Using VASP at the PBE level, we searched for the pressure giving Zn2Cd3HgTe6 (P3m1) a lattice parameter c of 22.372 Å, within 0.040 Å. We can carry out calculations at 0, 1.5, 3, 4.5 and 6 GPa, and at no other settings.

At 0 GPa the result is 22.632 Å. At this stage the value is too high. Given that pressure usually shortens the lattice parameters, the next setting is 3 GPa, at 22.201 Å. Linearly, the target should lie near 1.8 GPa. The closest setting available is 1.5 GPa, and it gives 22.396 Å. This is close enough to 22.372 Å, and the search ends after three runs.